## Which of the crystals that contain titanium has the wanted density

Which crystal, of 14 crystals that contain titanium, reaches a density of 10.5 g/cm³, within 0.2 g/cm³? Candidates are calculated singly with r2SCAN+rVV10 in VASP 6.6.1. For every candidate the mean atomic mass is known in advance:

| candidate | structure | mean atomic mass (u) |
|---|---|---|
| TiNbC2 | P4/mmm | 41 |
| Ti2TaNbN4 | P2/m | 53 |
| TiS | WC type | 40 |
| Ti3Au | Cu3Au type | 85 |
| TiO2 | I4_1/amd | 27 |
| TiPdGe | half-Heusler | 76 |
| HfTiN2 | P4/mmm | 64 |
| TiWC | R3m | 81 |
| ZrTiGe2O8 | I-4m2 | 34 |
| HfTiSi2 | Cmmm | 71 |
| Ca2TiSnO6 | R3 | 34 |
| TiBiO3 | R3m | 61 |
| TiWGe | R3m | 101 |
| TiCo2Ge | Heusler | 60 |

Among crystals that contain titanium, a higher mean atomic mass has mostly gone with a higher density in earlier results. The choice follows this trend.

The first candidate is HfTiN2, with a density of 10.0 g/cm³.

Since the value is too low, HfTiSi2 is tried next for its higher mean atomic mass of 71 u. It gives 7.4 g/cm³.

HfTiSi2 goes against the rule of thumb: its result lies further from the target. The mean atomic mass alone does not decide. The search goes on. Since the value is too low, TiWGe is tried next for its higher mean atomic mass of 101 u. It gives 10.6 g/cm³.

This crystal meets the target of 10.5 g/cm³, and the search ends after three runs.